Using PBEsol in Quantum ESPRESSO 7.5, the ionisation energy of 11 films with (001) faces that contain oxygen is calculated one candidate at a time until one lies within 0.07 eV of 5.93 eV.

For each candidate, the mean nearest-neighbour distance from earlier calculations is given in the table.

```
candidate        crystal structure                    film  mean nearest-neighbour distance (Å)
LiGaO2(001)               I4_1/amd                   8.5 Å                                 1.97
ZrTiO4(001)                 I4_1/a                   7.8 Å                                 1.88
LaScO3(001)                   Pnma                   5.6 Å                                 2.09
ZrO2(001)                 I4_1/amd                  13.3 Å                                 2.07
ScNbO4(001)                   P2/c                   7.6 Å                                 1.91
Ti5S2O8(001)                     –  12 Å, S at the surface                                 1.98
HfO2(001)                 I4_1/amd                   7.8 Å                                 2.06
YCrO3(001)                    Pnma                   7.8 Å                                 1.99
Al2Ge2O7(001)                 C2/c                   9.1 Å                                 1.75
BeO(001)                  P4_2/mnm                  13.4 Å                                 1.59
Al2Ga2GeO8(001)               C2/m                  15.2 Å                                 1.83
```

The choice is guided by earlier results for films with (001) faces that contain oxygen, in which a larger mean nearest-neighbour distance mostly coincides with a lower ionisation energy.

We start with Al2Ge2O7(001), which gives 7.98 eV.

Above the target, the search moves to a larger mean nearest-neighbour distance and takes HfO2(001) (2.06 Å). This gives 5.96 eV.

This crystal satisfies the tolerance and is the one looked for, and the search concludes after two runs.